**Screening crystals that contain cobalt by Debye temperature**

The question is which of 10 crystals that contain cobalt has a Debye temperature of 356.7 K, within 6.0 K. I calculated the Debye temperature one candidate at a time with SevenNet-l3i5 in SevenNet 0.13.0.

The table below lists the volume per atom of every candidate, as known from earlier calculations.

| candidate | structure | volume per atom (Å³) |
|---|---|---|
| Hf2Co4SiGe3 | Amm2 | 14.3 |
| CoPt2Si6 | P-3m1 | 14.8 |
| CoNiO3 | R3c | 9.2 |
| MnCoNiPt | Pmm2 | 12.7 |
| Co2Ni2RuSi10 | R3m | 13.4 |
| CoIrMo | Imma | 13.8 |
| VCo3N | Pm-3m | 10.2 |
| FeCoNiSi6 | Imm2 | 12.8 |
| Co3NiO6 | R3 | 9.1 |
| Co3Ni5Si8 | Pm | 12.1 |

I chose the next candidate using a trend from earlier results: for crystals that contain cobalt, a larger volume per atom mostly means a lower Debye temperature.

The first candidate is Co2Ni2RuSi10, and its Debye temperature comes out as 333.9 K. That is too low. The next candidate has a smaller volume per atom. It is MnCoNiPt, at 12.7 Å³, and it gives 379.9 K. A straight line through the last two results puts the target at a volume per atom of about 13.1 Å³. Of the candidates left, FeCoNiSi6 comes nearest with 12.8 Å³, and it gives 360.7 K. So this is the crystal I was looking for.